### The effective electron mass of crystals that contain gallium: a search for a set value

We search among 12 crystals that contain gallium for one with an effective electron mass of 0.34 mₑ. A difference of 0.01 mₑ is allowed. Each candidate is calculated in turn with rSCAN in VASP 6.6.1. We already have the minimum direct gap for all candidates from earlier calculations. They are listed below.

| candidate | structure | minimum direct gap (eV) |
|---|---|---|
| AlGaAg2O4 | C2/m | 1.682 |
| AlGa2Sb3 | I-4m2 | 0.721 |
| YGa2N3 | P-3m1 | 1.822 |
| Sc2GaInO6 | P-6m2 | 3.137 |
| YGaIn2N4 | Pm | 1.092 |
| Al2GaInP4 | R3m | 1.671 |
| AlGa2N3 | Imm2 | 2.976 |
| AlGa2As3 | I-4m2 | 1.321 |
| GaBP2 | P-4m2 | 0.988 |
| Na2AlGaO4 | C2/m | 4.979 |
| Li2AlGaO4 | C2/m | 5.932 |
| GaB3P4 | P-43m | 0.654 |

Earlier results hold a useful hint for crystals that contain gallium. Those with a larger minimum direct gap tend to have a larger effective electron mass. So the minimum direct gap guides the search.

1. First we calculate Li2AlGaO4. Its effective electron mass is 0.49 mₑ.
2. Too high. We need a smaller minimum direct gap, so we take Sc2GaInO6 (3.137 eV). It gives 0.43 mₑ.
3. This is too high. So we pick a crystal with a smaller minimum direct gap: YGa2N3, with 1.822 eV. It gives 0.34 mₑ.

The result is close enough to 0.34 mₑ, and the search stops here.